At which pressure does the density of AlRh (CsCl type) come to 8.273 g/cm³, within 0.030 g/cm³? We answer this with calculations using rSCAN in GPAW. The setup permits runs at 0, 5, 10 and 15 GPa. No intermediate or further settings enter the calculation.

At 10 GPa, the first calculation yields 8.456 g/cm³. So far the value is too high. We know that pressure raises the density. The next run therefore uses 0 GPa and returns 8.096 g/cm³. A straight line through the last two runs reaches the target at about 4.9 GPa. The nearest available setting is 5 GPa, and it gives 8.283 g/cm³. This is close enough to the target of 8.273 g/cm³, and the protocol ends after three runs.